Take BaSr2Ti3O9 (P-3m1). We change its share of Ti replaced by Sn until the density is 5.412 g/cm³, within 0.060 g/cm³. The calculations are rigid-ion Morse, done in LAMMPS 22 Jul 2025. The catch is that runs exist for 0, 33.3, 66.7 and 100 % and for nothing in between.

Start with 66.7 %. The value comes out at 6.227 g/cm³. We are above the target. To learn which way to move, we run at 100 %. The result is 6.587 g/cm³. Wrong direction. The next run is at 33.3 %, on the other side. The result is 5.828 g/cm³. The trend is right. We just need more of it, so we run at 0 %. That gives 5.389 g/cm³. That is close enough to the target. The search took four runs. If we interpolate between the runs, we get about 1.7 % for exactly 5.412 g/cm³.